Which of 16 crystals of three elements has an effective electron mass of 1.41 mₑ, within 0.05 mₑ? To find out, the effective electron mass was calculated for one candidate after another with optB88-vdW in CP2K. The geometries come from an earlier relaxation with PBE. The table below lists the band gap of each candidate, taken from earlier calculations.

```
candidate           band gap (eV)
Sc5Al3N8 (P2/m)             0.565
Sr3Ti2O7 (I4/mmm)           1.907
HfGe5N8 (I-4)               1.158
BaClF (P4/nmm)              5.431
Zr3TiO8 (Amm2)              2.694
Mg2Pb3Se5 (I4/mmm)          0.696
CsAu2I3 (Cmcm)              1.409
Sc5InN6 (C2/m)              0.794
CsAu2Cl3 (Cmcm)             1.759
HfSi4C5 (P3m1)              1.145
ScTaO4 (P2_1/c)             3.731
Si4GeC5 (R3m)               1.607
Si3Ge3N8 (R3)               2.893
MgZn5O6 (P31m)              1.119
Al5AgS8 (F-43m)             1.312
Al4PN3 (Pm)                 0.624
```

The choice of candidates was guided by earlier results for crystals of three elements, in which a larger band gap is mostly accompanied by a larger effective electron mass. The search started with HfGe5N8, giving an effective electron mass of 0.21 mₑ. Since the result is too low, I moved to ScTaO4, whose band gap is larger at 3.731 eV, and this gives 1.44 mₑ. This is within the tolerance, so this crystal is the one that was being looked for.